Question: at which shear strain ε_xy does the shortest interatomic distance of C (diamond) reach 1.520 Å, within 0.001 Å? Calculations with PBEsol in the unnamed code answer it. Runs are possible only at 0, +0.29, +0.57, +0.86, +1.43, +1.71 and +2 %.

The search starts at +0.57 %, which gives 1.534 Å. This is above the target. With a single run the direction is unclear, so 0 % is tried next: 1.539 Å. The linear estimate from the last two runs is about +2.17 %, so the next run is at +2 %, the nearest setting: 1.521 Å. The result is within tolerance, which ends the search after three runs.